### Strain along [010] under uniaxial stress and the density of W2Mo (Fmmm)

At which strain along [010] under uniaxial stress does the density of W2Mo (Fmmm) reach 16.250 g/cm³, within 0.008 g/cm³? Calculations with EAM in LAMMPS 22 Jul 2025 answer this. The calculations can be done at -0.75, 0, +0.75 and +1.5 % only.

First, a run at +1.5 %. It gives 16.095 g/cm³. A value that is too low calls for a change of setting. Since stretching a crystal usually lowers its density, the change went toward 0 %. This gave 16.200 g/cm³.

A straight line through the last two runs reaches the target at about −0.71 %. The nearest available setting is −0.75 %. It gives 16.250 g/cm³. This is close enough to the target of 16.250 g/cm³. The search stops here.